The shear strain between [100] and [010] is varied until the mean nearest-neighbour distance of MoSiGe (Cmcm) lies within 0.0006 Å of 2.6370 Å. The mean nearest-neighbour distance is obtained with PBE in GPAW 26.7.0. Only the settings 0, +1.12, +2.25 and +3.38 % are available for calculation.

Run 1 is at 0 % and gives 2.6432 Å. A value that is too high at the end of the range leaves only one direction open. This was the case for the first run. The next run used +1.12 %. The calculation gave 2.6412 Å. A straight line through the last two runs reaches the target at about +3.5 %. The nearest available setting is +3.38 %, which gives 2.6305 Å. The last two runs, joined by a straight line, point to about +2.0 %. The closest available setting, +2.25 %, gives 2.6368 Å. The deviation from 2.6370 Å is within the tolerance. In total, the search took four runs.